My question here is simple: what strain along [0001] under uniaxial stress brings the minimum direct gap of CdZnS2 (P3m1) to 1.46 eV, give or take 0.01 eV? To find out, I ran PBE+SOC calculations in GPAW. I used crystal structures that had already been relaxed with PBEsol. I could only run the calculations at -1, 0, +1 and +2 %, so the answer has to come from those settings.

The first calculation, at 0 %, comes out at 1.41 eV. The result is too low, and I do not yet know which way to turn. At -1 %, I get 1.46 eV. That is close enough to the target of 1.46 eV, so the search ends after two runs.